How a crystal with a target band gap is picked out from crystals of three elements

Here it is shown how one of 13 crystals of three elements can be found with a band gap within 0.2 eV of 4.9 eV. Each calculation is made with PBE+D3(BJ) in GPAW and covers a single candidate. For the relaxation of the crystal structures, which was done before these calculations, PBEsol had been used.

Before the search is started, the mean atomic mass is known for every candidate, as shown below.

```
candidate  structure  mean atomic mass (u)
Ca2GaPb         Amm2                    89
ZnGeAs2        I-42d                    72
Al2GaAs3          Cc                    58
CdHgS2        P4/mmm                    94
Ga4InSb5          Cm                   100
Cd2HgTe3        P3m1                   135
Ga2HgS4          I-4                    67
Sn2PbO3       P2_1/m                    82
AlAsO4        P3_221                    28
AlGa3P4        I-42m                    45
ZnCdO2          Pmmm                    52
MgAl2O4         Imma                    20
Si2GeC        Pmn2_1                    35
```

The choice of candidates can be guided by earlier results for crystals of three elements. In those, the band gap was mostly smaller when the mean atomic mass was higher.

A value of 0.2 eV is obtained for ZnGeAs2, the first candidate. The result lies below the target. For this reason MgAl2O4 is taken next, as its mean atomic mass is lower (20 u). A value of 4.8 eV is obtained. The crystal that was sought has thus been found.